**Determination of the share of Se replaced by Te that gives Ga4Se3S (Cm) a specified formation energy**

The objective is a formation energy of -0.71 eV/atom for Ga4Se3S (Cm), to within 0.01 eV/atom, by adjusting the share of Se replaced by Te. Each run is an r2SCAN+D3(BJ)-ATM calculation in the unnamed plane-wave code. Calculations are available only at the following settings: 0, 33.3, 66.7 and 100 %.

An initial run is made at 33.3 % and gives -0.62 eV/atom. Since the result exceeds the target and the direction is not yet known, a further run is made at 0 %, giving -0.71 eV/atom. The result is close enough to the target, and the search stops after two runs.